# The ionisation energy of films that contain mercury and the search for a target value

We want to find which of 11 films that contain mercury has an ionisation energy of 5.358 eV, within 0.040 eV. We calculate the ionisation energy for one candidate at a time with PBE in GPAW.

The following table shows the mean nearest-neighbour distance of the candidates, which earlier calculations provide.

| candidate | crystal structure | film | mean nearest-neighbour distance (Å) |
|---|---|---|---|
| HgSe(10-10) | P3_221 | 8.7 Å | 2.52 |
| ZnHg2Te3(010) | Imm2 | 6.9 Å | 2.73 |
| HgAs2O6(11-20) | P-31m | 5.0 Å | 1.81 |
| Cd2HgSeS2(11-20) | P3m1 | 4.3 Å | 2.51 |
| HgTe(110) | zinc blende | 11.8 Å | 2.83 |
| Hg2SeS(11-20) | P3m1 | 6.5 Å | 2.56 |
| ZnHgS2(11-20) | R3m | 4.0 Å | 2.34 |
| Cu2HgI4(101) | I-42m | 5.6 Å | 2.59 |
| ZnHgSeS(11-20) | P3m1 | 6.2 Å | 2.39 |
| HgCdTe2(11-20) | R3m | 7.1 Å | 2.81 |
| CdHg2Te2S(11-20) | P3m1 | 4.5 Å | 2.65 |

For films that contain mercury, earlier results link a larger mean nearest-neighbour distance to a lower ionisation energy in most cases, and this guides the choice. The first candidate is ZnHgSeS(11-20), and its ionisation energy is 5.903 eV. This is above the target, so we pick a crystal with a larger mean nearest-neighbour distance next: CdHg2Te2S(11-20), with a mean nearest-neighbour distance of 2.65 Å. It gives 5.348 eV. That is close enough to 5.358 eV, and the search ends with this crystal.